The aim is to locate the biaxial strain in the (001) plane for which the volume per atom of SiGeSn2 (P-4m2) comes to 27.828 Å³ within 0.020 Å³, using GFN1-xTB in tblite. We can run the calculation at -1.5, -1, -0.5 and 0 % and at no other setting.

The search begins at 0 %, which gives 27.932 Å³. The value so far is too high, and since stretching a crystal usually gives it more volume, the next setting to try is -1 %, which gives 27.735 Å³.

A linear estimate from the last two results points to roughly -0.53 %. Running at -0.5 %, the nearest setting to that, gives 27.836 Å³. That is within the tolerance of the target, so the search stops here.